Using PBE in the unnamed code, the isotropic strain was adjusted from run to run to bring the volume per atom of TiN (rock salt) to 8.42 Å³, within 0.06 Å³. The available settings are limited to -5.31, -4.85, -4.26, -1.15, -1.09, 0 and +4.15 %.

A first calculation at 0 % returns 9.58 Å³. The value so far is too high. Since a stretched lattice has more volume per atom, the next run used −4.26 %, which gave 8.41 Å³. As this is close enough to the target of 8.42 Å³, no further runs were needed.